Matching a required formation energy within a set of crystals that contain zinc

Candidates: 12 crystals that contain zinc. Wanted: a formation energy of -2.574 eV/atom, allowing 0.070 eV/atom. Each is calculated in turn with PBE+D3 in VASP 6.6.1.

The candidates and their volumes per atom, known from earlier runs:

\begin{tabular}{lrr}
\hline
candidate & structure & volume per atom (Å³) \\
\hline
MgZn2O3 & P6\_3mc & 12.1 \\
Mg3ZnS4 & Cmmm & 17.2 \\
ZnCd2Hg2S5 & Imm2 & 24.2 \\
Ca4Li2ZnCd & R-3m & 27.1 \\
MgZn2CdO4 & Amm2 & 13.8 \\
LaZn & CsCl type & 25.5 \\
Zn2SeS & R3m & 21.1 \\
Zn2CuAu & Heusler & 14.3 \\
Mg3ZnSe4 & Cmmm & 20.0 \\
ZnSe & zinc blende & 22.7 \\
Mg4ZnO5 & Immm & 9.5 \\
ZnSe & rock salt & 18.8 \\
\hline
\end{tabular}

In earlier results for crystals that contain zinc, a higher formation energy was mostly found together with a larger volume per atom. This steers the choice.

Began with Zn2SeS and got -0.780 eV/atom. Going to a smaller volume per atom because the value is too high: Mg4ZnO5, volume per atom 9.5 Å³, result -2.535 eV/atom. Match found: this is the crystal that was looked for. Search closed.